Given 12 elemental crystals, we look for one whose elastic constant C11 equals 304.9 GPa within 20.0 GPa, calculating candidates one by one with optB88-vdW in SIESTA.

Values of mean nearest-neighbour distance for the candidates, known from earlier calculations, are given in the table.

```
candidate  structure  mean nearest-neighbour distance (Å)
La               fcc                               3.7020
Cd              R-3m                               3.0626
Mg               fcc                               3.1820
Ir               fcc                               2.7479
Fe               bcc                               2.4468
Te            P3_121                               2.9903
Na               bcc                               3.5908
Li               bcc                               2.9497
Li               fcc                               3.0331
Au               bcc                               2.8547
C            diamond                               1.5605
Ni               fcc                               2.4773
```

In earlier results for elemental crystals, crystals with a larger mean nearest-neighbour distance mostly have a lower elastic constant C11. This rule, which applies to elemental crystals, directs the search. A first calculation, for Na, yields an elastic constant C11 of 12.4 GPa. This is too low, so a crystal with a smaller mean nearest-neighbour distance is tried next: Cd, whose mean nearest-neighbour distance is 3.0626 Å. It gives 50.1 GPa. The result is below target, so a smaller mean nearest-neighbour distance is called for. Ni has 2.4773 Å and comes out at 299.9 GPa. The search therefore ends with this crystal.